Among 9 crystals of three elements, a crystal with an effective electron mass of 0.160 mₑ, within 0.020 mₑ, was sought. Candidates were calculated one after another using rev-vdW-DF2 in Quantum ESPRESSO 7.5.

Values of minimum direct gap for each candidate, taken from earlier calculations, were as follows.

| candidate | minimum direct gap (eV) |
|---|---|
| Pb3P2O8 (R-3m) | 3.468 |
| SnPb2I6 (P3m1) | 1.926 |
| SnPbBr4 (R-3m) | 2.148 |
| HfCdCl6 (R-3m) | 3.714 |
| GeSnO2 (Aem2) | 2.163 |
| Ca2Bi2Se5 (P-3m1) | 0.785 |
| Ca3SnCl8 (P3m1) | 2.882 |
| Sn2SeS (Pmc2_1) | 0.845 |
| CdPSe3 (R-3) | 1.247 |

Earlier results for crystals of three elements showed that those with a larger minimum direct gap mostly had a larger effective electron mass. This guided the choice of candidates.

The first candidate was SnPbBr4, with an effective electron mass of 0.424 mₑ.

To bring the value down toward the target, CdPSe3 was taken next for its smaller minimum direct gap of 1.247 eV. The result was 0.169 mₑ.

This crystal met the tolerance, and the search ended with it. In total, two runs were made.